You want to know which of 11 crystals of space group R-3m comes to an elastic constant C13 of 21.8 GPa, give or take 0.7 GPa. I work through them one at a time with PBE+D3(BJ) in VASP 6.6.1.

The table below lists the formation energy of each candidate from earlier calculations.

\begin{tabular}{lr}
\hline
candidate & formation energy (eV/atom) \\
\hline
Bi2Te2S & -0.3302 \\
Sc2Te3 & -1.1793 \\
Cd2I3Cl & -0.9275 \\
Bi2Te3 & -0.2311 \\
CdI2 & -0.8605 \\
Bi2S3 & -0.4693 \\
La2Se3 & -1.8906 \\
Bi2Te2Se & -0.3048 \\
CdBr2 & -1.0669 \\
CdCl2 & -1.1846 \\
Sb4Te5Se & -0.1581 \\
\hline
\end{tabular}

Among crystals of space group R-3m, a higher formation energy mostly goes with a higher elastic constant C13, according to earlier results. That guides which candidate I try. My first calculation is for CdBr2 and gives 9.8 GPa. That is too low, so I take a crystal with a higher formation energy next: Bi2Te2Se, whose formation energy is −0.3048 eV/atom. It gives 26.0 GPa. A straight line through the last two results puts the target at a formation energy of about −0.5024 eV/atom. Of the crystals left, Bi2S3 comes nearest (−0.4693 eV/atom), and it gives 22.0 GPa. It falls within the tolerance, so this crystal is the one, found after three runs.